One at a time, 14 crystals that contain arsenic are examined with mBJ in VASP 6.6.1 to find a crystal whose band gap comes to 0.8 eV, within 0.1 eV. The geometries were not optimised in these calculations but taken from an earlier relaxation with PBEsol. As a guide, the following table gives the mean atomic mass of each crystal, already known.

| candidate | mean atomic mass (u) |
|---|---|
| Al2GaAsP2 (P3m1) | 43 |
| Al3InSb2As2 (Pm) | 74 |
| AlGaIn4Sb2As4 (C2) | 92 |
| Li3As (P6_3/mmc) | 24 |
| SbAsO4 (I4_1/a) | 43 |
| AlBAs2 (P-4m2) | 47 |
| Al5SbAsP3 (Pm) | 42 |
| In3As2N (Imm2) | 85 |
| Al5GaAs6 (Pm) | 55 |
| BaMg2As2 (P-3m1) | 67 |
| Al2GaInSb2As2 (Pm) | 79 |
| SrCd2As2 (P-3m1) | 92 |
| ZnSnAs2 (I-42d) | 83 |
| B4AsN3 (P-43m) | 20 |

For crystals that contain arsenic, earlier work suggests a general tendency: where the mean atomic mass is higher, the band gap is mostly smaller. The search makes use of this.

1. The search starts with Li3As, which gives 1.4 eV.
2. The last result lies above the target, which points to a crystal with a higher mean atomic mass. Al2GaAsP2, at 43 u, produces 1.9 eV.
3. Despite its mean atomic mass, Al2GaAsP2 leaves the value further from the target than before. The guide is imperfect, and the search goes on from here. Since the value is too high, the next candidate should have a higher mean atomic mass. Al2GaInSb2As2, with 79 u, gives 0.8 eV.

With this value close to 0.8 eV, the search has found its crystal after three runs.